# BaSrZr2O6 (Imm2): the strain along [001] under uniaxial stress required for a given mean nearest-neighbour distance

Calculations with PBE in Quantum ESPRESSO were used to find the strain along [001] under uniaxial stress at which BaSrZr2O6 (Imm2) has a mean nearest-neighbour distance of 2.2123 Å, within 0.0010 Å. Runs can only be carried out at the following settings: -1.2, 0, +1.2 and +2.4 %.

A first run was made at 0 % and gave 2.2162 Å. It is known that stretching a crystal usually moves its atoms apart. With the current value too high, the search was therefore moved to -1.2 %, where 2.2093 Å was found. No setting was found that meets the tolerance. The target of 2.2123 Å lies between the results for the neighbouring settings -1.2 % and 0 %, but neither is close enough. The closest is -1.2 %, with 2.2093 Å. A straight line between the two results reaches the target at about -0.7 %.